**Tuning the lattice parameter a of Mg2Cd2TeS3 (Pmmm) by pressure**

To find out which pressure brought the lattice parameter a of Mg2Cd2TeS3 (Pmmm) to 3.853 Å (within 0.006 Å), I did a series of calculations in GPAW 26.7.0 with r2SCAN. The calculations could only be run at 0, 2, 4 and 8 GPa.

The starting point was 0 GPa, and the run there gave 3.896 Å. With the result too high, I used the fact that pressure usually shortens the lattice parameters to pick the side of the next step. 4 GPa gave 3.834 Å. A straight line through the last two runs reached the target at about 2.8 GPa. The nearest available setting was 2 GPa, which gave 3.863 Å. I stopped once it was clear that no setting would work. 2 GPa and 4 GPa are neighbours, and their results enclosed 3.853 Å, but neither came within the tolerance. A straight line through the two results crosses the target at about 2.7 GPa. The closest actual result was 3.863 Å, for 2 GPa.